The volume per atom of SiC (P3m1) should come to 10.622 Å³ (tolerance 0.030 Å³). The biaxial strain in the (10-10) plane is varied, and each setting is calculated with PET-OMAD-S in UPET. Calculations are limited to -2, -1, 0, +1 and +2 %.

Beginning with 0 %, the value comes out at 10.351 Å³. So far the value is too low. Known from physics: stretching a crystal usually gives it more volume. Next run uses +2 % and gives 10.692 Å³.

The target lies between the results at 0 % and +2 %, so +1 % is next. It gives 10.519 Å³. No setting meets the tolerance. The target of 10.622 Å³ lies between the results of +1 % and +2 %, which are neighbours, but neither is close enough. Closest is +2 %, at 10.692 Å³. A straight line between the two results reaches the target at about +1.6 %.